We are given 12 crystals of space group P4/mmm. We look for one whose mean nearest-neighbour distance equals 2.812 Å to within 0.030 Å. Each candidate is calculated separately with PBE in VASP. For all candidates, the mean atomic mass is known in advance. The values are as follows.

| candidate | mean atomic mass (u) |
|---|---|
| Al2NiRh | 53.89 |
| Sr2HfTaO6 | 63.07 |
| Sr2SnPbO6 | 59.71 |
| PdMoSi2 | 64.64 |
| Re3MoO12 | 52.91 |
| Li5CuSO2 | 18.03 |
| Mn6ZnHgCN | 62.16 |
| Fe2CoRhN | 57.51 |
| NaSc2AgTe3Se | 85.32 |
| Co2NiPt | 92.91 |
| CdCoO2 | 50.84 |
| MnCuHg2 | 129.92 |

For crystals of space group P4/mmm, earlier results link the mean atomic mass to the mean nearest-neighbour distance. A higher mean atomic mass mostly comes with a larger mean nearest-neighbour distance. The search follows this trend.

1. We start with Mn6ZnHgCN. The calculation gives 2.111 Å.
2. That value is too low. A higher mean atomic mass should help, so we try MnCuHg2 (129.92 u). The result is 2.827 Å.

The value matches the target within the tolerance. This crystal is the one sought, found after two runs.